# Candidates among crystals of space group P3m1 with a prescribed minimum direct gap

Among 11 crystals of space group P3m1, a crystal with a minimum direct gap of 2.38 eV, within 0.08 eV, is sought. Calculations with PBE in Quantum ESPRESSO are carried out for one candidate after another. Listed below, for each candidate, is the formation energy as obtained in earlier calculations.

```
candidate    formation energy (eV/atom)
CdPbS2                            -0.49
GaIn2AsP2                         -0.28
Ti3Pt3SiGe2                       -0.89
HfSi7C8                           -0.18
ScInPN                            -0.65
YAlO3                             -2.98
Cs3SbAsI9                         -1.00
Ga4As3P                           -0.35
Si2SnC3                            0.37
ScGa2B3N6                         -0.50
ScAl2BN4                          -1.03
```

Among crystals of space group P3m1, a higher formation energy has mostly been found together with a smaller minimum direct gap in earlier results, and the selection was guided accordingly. The first candidate is Ga4As3P, and its minimum direct gap comes out as 0.42 eV. Since the value is too low, a candidate with a lower formation energy is chosen. YAlO3 (-2.98 eV/atom) gives 2.92 eV. Since the value is too high, a candidate with a higher formation energy is chosen. ScAl2BN4 (-1.03 eV/atom) gives 2.37 eV. The target 2.38 eV is thereby met, so this crystal was taken as the one looked for.